Objective: a mean nearest-neighbour distance of 3.0342 Å ± 0.0040 Å for PbSe (rock salt), reached by adjusting the pressure. Method: PBE, run in ABINIT 10.8.3. The search is confined to 0, 1, 2 and 4 GPa, since runs are possible at these settings only.

Starting at 0 GPa, the result is 3.1092 Å. Status: the value is too high. It is known that pressure usually brings the atoms closer together. Setting 1 GPa lies on the side this indicates, and its result is 3.0881 Å. By a linear estimate the target lies at about 3.6 GPa. The nearest setting, 4 GPa, is run next and gives 3.0346 Å. This is within tolerance of the target, and the search ends.

The table below lists all runs described above, in the order in which they were made.

```
pressure (GPa)  mean nearest-neighbour distance (Å)
0                                            3.1092
1                                            3.0881
4                                            3.0346
```